This part of the data set asks at which pressure the maximum zone-centre phonon frequency without LO shift of ZrTiN2 (P4/mmm) reaches 590.05 cm⁻¹, within 1.00 cm⁻¹. The answer comes from calculations with PET-OMAD-S in UPET. Calculations exist at 0, 1.5, 3 and 6 GPa. Settings in between were not run.

A first run is made at 0 GPa. It gives 578.18 cm⁻¹. The search started at one end of the available settings. That first value is too low, so the remaining candidates all lie on one side, and 3 GPa comes next. Its result is 590.04 cm⁻¹. This is within the tolerance, so the search ends at 3 GPa with 590.04 cm⁻¹, after two runs in total.